Identification of a crystal with a given formation energy among crystals of three elements

Among 11 crystals of three elements, one is sought whose formation energy equals -1.08 eV/atom to within 0.04 eV/atom. Candidates are calculated in turn with PBEsol, using the unnamed plane-wave code.

The following table gives the mean atomic mass of every candidate, which is available beforehand:

```json
[
  {"candidate": "Pb2Se3S", "structure": "Fmm2", "mean atomic mass (u)": 114},
  {"candidate": "In2SbAs", "structure": "P3m1", "mean atomic mass (u)": 107},
  {"candidate": "FeIr3Sn4", "structure": "R3", "mean atomic mass (u)": 138},
  {"candidate": "Zn3CdSe4", "structure": "P-4m2", "mean atomic mass (u)": 78},
  {"candidate": "PtIrSi2", "structure": "P4/mmm", "mean atomic mass (u)": 111},
  {"candidate": "Si3CO8", "structure": "R3m", "mean atomic mass (u)": 19},
  {"candidate": "ScZrHg6", "structure": "P-6m2", "mean atomic mass (u)": 167},
  {"candidate": "NiCu2Pt", "structure": "F-43m", "mean atomic mass (u)": 95},
  {"candidate": "Al2CoCu", "structure": "Cmme", "mean atomic mass (u)": 44},
  {"candidate": "TiPtSi", "structure": "Pnma", "mean atomic mass (u)": 90},
  {"candidate": "HfRuN", "structure": "P3m1", "mean atomic mass (u)": 98}
]
```

The choice follows a trend seen in earlier results for crystals of three elements, in which a higher mean atomic mass mostly goes with a higher formation energy.

1. The first candidate is Si3CO8, for which the formation energy comes out as -2.24 eV/atom.
2. Since the value is too low, TiPtSi is calculated next, its mean atomic mass (90 u) being higher. The result is -1.08 eV/atom.

This crystal therefore meets the requirement, and the search ends.